The aim is to find the biaxial strain in the (001) plane at which the mean nearest-neighbour distance of SiGe5N8 (Pm) equals 1.8054 Å to within 0.0008 Å. Calculations were performed with SevenNet-l3i5+D3(BJ) in SevenNet 0.13.0. Calculations are available only at -0.8, 0, +0.8 and +1.6 %.

At 0 %, the first calculation yields 1.8107 Å. The value obtained so far is too high, and stretching a crystal usually moves its atoms apart. The search therefore moved to −0.8 %, where the result is 1.8055 Å. −0.8 % yields 1.8055 Å and thus satisfies the target of 1.8054 Å. The search comprised two runs.